### A search of films that contain cadmium for a given electron affinity

Calculations with PBEsol in VASP 6.6.1 are used to search 12 films that contain cadmium for one with an electron affinity of 4.742 eV, within 0.050 eV. Only one candidate is calculated at a time.

Earlier calculations give the band gap of the candidates, which is tabulated below.

| candidate | crystal structure | film | band gap (eV) |
|---|---|---|---|
| CdS(11-20) | wurtzite | 8.3 Å | 1.87 |
| Cd2AsBr(11-20) | P3m1 | 6.2 Å | 0.37 |
| MgCdTe2(110) | I-42d | 6.9 Å | 1.90 |
| AlInCdO4(11-20) | R3m | 6.6 Å | 1.33 |
| HfCdO3(11-20) | R3c | 5.5 Å | 2.07 |
| Cd5HgTe3Se3(010) | Cm | 20.0 Å | 0.52 |
| AlCdAsSe(11-20) | R3m | 8.2 Å | 1.67 |
| Cd2Si2SbP3(11-20) | – | 8 Å, Sb at the surface | 0.40 |
| SrCdSnH2(11-20) | P3m1 | 7.1 Å | 0.67 |
| CdHgSeS(11-20) | P3m1 | 8.5 Å | 1.22 |
| MgZn3Cd2S6(10-10) | P31m | 11.7 Å | 2.25 |
| CdTiO3(10-11) | R-3 | 17.3 Å | 2.79 |

Earlier results for films that contain cadmium show a tendency for a larger band gap to go with a smaller electron affinity, and this tendency guides the search.

The first candidate is CdS(11-20), and its electron affinity is found to be 4.254 eV.

This is too low, so a crystal with a smaller band gap is taken next: CdHgSeS(11-20), whose band gap is 1.22 eV. It gives 4.560 eV.

From a linear estimate based on the last two results, the target should be met at a band gap near 0.83 eV. The closest candidate left is SrCdSnH2(11-20), with 0.67 eV, for which 3.742 eV is obtained.

For SrCdSnH2(11-20), the value departs from the target instead of approaching it, which shows that the band gap is not the only factor. The search goes on. Since the result falls short of the target, the next candidate should have a smaller band gap. Cd2AsBr(11-20) is chosen (0.37 eV), and 4.724 eV is obtained.

The target of 4.742 eV is met by Cd2AsBr(11-20), for which 4.724 eV is obtained. In all, four runs were needed.